This search asks which of 13 crystals of three elements has a minimum direct gap of 3.9 eV, within 0.2 eV. We calculate the minimum direct gap with mBJ in VASP 6.6.1, one candidate at a time. We take the crystal structures from relaxations carried out with PBEsol.

Each candidate comes with a known mean atomic mass, listed below.

| candidate | structure | mean atomic mass (u) |
|---|---|---|
| TiZnO3 | R3c | 32 |
| OsSnTe | Pmn2_1 | 146 |
| AlGa4Sb5 | I-4 | 91 |
| AlGa5N6 | Cm | 38 |
| ScInO3 | R3c | 42 |
| InAlN2 | I-42d | 42 |
| AlBN2 | Cm | 16 |
| TiGe3O8 | C2/m | 33 |
| ZnHgSe2 | P3m1 | 106 |
| Al3InP4 | P-43m | 40 |
| Y3Si6N11 | P4bm | 29 |
| MnSiN2 | Pna2_1 | 28 |
| TiGe2O6 | C2 | 32 |

In earlier results, crystals of three elements whose mean atomic mass is higher mostly show a minimum direct gap that is smaller. The choice of candidates relies on this.

We start with Al3InP4, whose minimum direct gap comes out as 2.5 eV.

That is too low, so the next candidate has a lower mean atomic mass: AlBN2, at 16 u. It gives 4.2 eV.

The last two results, joined by a straight line, point to a mean atomic mass of about 20 u. Of the candidates left, MnSiN2 lies closest with 28 u. It gives 2.8 eV.

The results so far and the search rule suggest that the wanted crystal should have a mean atomic mass between 16 u and 28 u. No untried candidate falls in this range, so the search stops here. Across three runs, the closest value is 4.2 eV, for AlBN2.